To find which of 11 crystals that contain tin reaches a mean nearest-neighbour distance of 1.82 Å within 0.03 Å, the candidates are calculated in turn with SevenNet-0 in SevenNet.

The candidates are listed below together with their mean atomic mass, which does not need to be calculated.

| candidate | mean atomic mass (u) |
|---|---|
| Nb2SnO6 (P-3m1) | 44.5 |
| Si3SnC4 (R3m) | 31.4 |
| ZrSnPb2O6 (Pmm2) | 72.0 |
| Si2Ge3Sn2C (Pm) | 65.4 |
| Zn2GeSnO6 (R3) | 41.8 |
| Ni4Cu5Sn3 (P3m1) | 75.7 |
| HfVSn2O8 (Immm) | 49.6 |
| Sr2ZrSnO6 (I4/m) | 48.1 |
| Ag2AuSn (P3m1) | 132.9 |
| Al2Cu2Au3Sn2 (P3m1) | 112.2 |
| Ge2SnC3 (P3m1) | 50.0 |

The choice of candidates is guided by earlier results for crystals that contain tin: there, a higher mean atomic mass mostly comes with a larger mean nearest-neighbour distance.

The first candidate is HfVSn2O8, with a calculated mean nearest-neighbour distance of 2.02 Å. Because the value is too high, the search turns to Si3SnC4, which has a lower mean atomic mass (31.4 u). The calculation gives 1.83 Å. This crystal is the one that was looked for, so the search ends here.